Lattice parameter c of TiS (NiAs type) as a function of share of S replaced by Se

Calculations with PBEsol, carried out in the unnamed code, are used to find the share of S replaced by Se that brings the lattice parameter c of TiS (NiAs type) to 6.4277 Å, within 0.0020 Å. Runs exist for 0, 4.17, 6.25 and 12.5 % only.

At 12.5 %, the starting point, the result is 6.4461 Å.

Too high a value at the very first setting, which lies at one end of the range, leaves settings on one side only. Of these, 4.17 % is tried next and gives 6.4202 Å.

The last two runs, joined by a straight line, point to roughly 6.6 %. 6.25 % is the closest setting available and yields 6.4291 Å.

Here the result is close enough to 6.4277 Å to fall within the tolerance, which ends the search.

In the table that follows, each run is given in the order it was carried out.

```
share replaced (%)   c (Å)
12.5                6.4461
4.17                6.4202
6.25                6.4291
```